Calculations with PBE in CP2K are used to find the biaxial strain in the (100) plane that brings the density of Li2TaNbO6 (Amm2) to 4.287 g/cm³, within 0.020 g/cm³. Calculations are available only at the following settings: 0, +1.5, +3 and +4.5 %.

At 0 %, the first run yields 4.445 g/cm³. The value so far is too high. Since stretching a crystal usually lowers its density, the next run uses +1.5 %, which gives 4.347 g/cm³.

A straight line through the two latest runs gives about +2.4 %. Rounded to the nearest setting, +3 %, the run yields 4.250 g/cm³. The search ends without a setting that meets the target. The settings +1.5 % and +3 % are adjacent, and their results enclose 4.287 g/cm³, yet both lie outside the tolerance. Of the two, +3 % comes closest with 4.250 g/cm³. Interpolating linearly gives about +2.4 %.